One candidate at a time, MACE-MPA-0 calculations in MACE give the elastic constant C33 of 9 crystals that contain antimony until one reaches 88.5 GPa, within 4.0 GPa.

Below, the volume per atom of each candidate, taken from earlier calculations.

```
candidate           volume per atom (Å³)
Sr2GaSbO6 (P4/mmm)                12.890
Al4Sb2AsN (R3m)                   22.762
MnSbO3 (R3m)                      13.268
InCu9SnSb (P4mm)                  14.542
InB6Sb5P2 (R3m)                   18.688
In3SbN2 (I-4m2)                   21.423
SrZn2SbAs (P3m1)                  25.466
InSb (wurtzite)                   36.092
AgAuPd2Sb2 (P3m1)                 19.172
```

Earlier results for crystals that contain antimony show that a larger volume per atom mostly goes with a lower elastic constant C33. This guides the choice.

To begin, InB6Sb5P2 was calculated. It gives 46.2 GPa. Below target, so Sr2GaSbO6 is chosen for its smaller volume per atom of 12.890 Å³. It yields 203.2 GPa. To bring the value down, the next candidate has a larger volume per atom: InCu9SnSb (14.542 Å³). It returns 142.6 GPa. In total, three runs were made. Following the rule that guided the search, the results point to a volume per atom between 14.542 Å³ and 18.688 Å³. No untried candidate has a volume per atom there. The closest one was InB6Sb5P2, at 46.2 GPa. This ends the search without a match.